The question addressed was at what pressure the lattice parameter a of Si3SnO8 (Fmm2) would be 5.458 Å, with a tolerance of 0.002 Å. It was answered by a series of rigid-ion Morse calculations in LAMMPS. Only the settings 0, 1, 2, 3 and 4 GPa were accessible to the calculations.

At 1 GPa, the initial calculation yielded 5.448 Å. The current value was too low, and because pressure usually shortens the lattice parameters, the search turned to the side this implied. At 0 GPa the result was 5.458 Å. As this was within the tolerance, the search stopped at that point.